# Which of the crystals of space group P4/nmm has the wanted band gap

Which of 12 crystals of space group P4/nmm has a band gap of 3.19 eV, within 0.10 eV? The band gap is calculated for one candidate at a time, with PBE+D3(BJ) in CP2K. For each candidate, earlier calculations provide the formation energy. These values are given in the table.

| candidate | formation energy (eV/atom) |
|---|---|
| MgZnSn2O4 | -1.446 |
| NaAlSi | -0.094 |
| InBi | -0.012 |
| NaLaSO | -2.395 |
| NaAlGa | -0.076 |
| LiHO | -1.608 |
| NaMgAs | -0.649 |
| ZnCdSn2O4 | -1.062 |
| Ca2TeSe | -1.913 |
| CsAgCl2 | -1.351 |
| InAs | 0.019 |
| NaHgAs | -0.210 |

Among crystals of space group P4/nmm, a higher formation energy mostly goes with a smaller band gap. This follows from earlier results and guides the search.

The search begins with MgZnSn2O4. Its band gap is 1.37 eV. This is too low, so the next candidate has a lower formation energy: NaLaSO, with -2.395 eV/atom. It gives 3.20 eV. This is the crystal we were looking for. No more candidates are needed.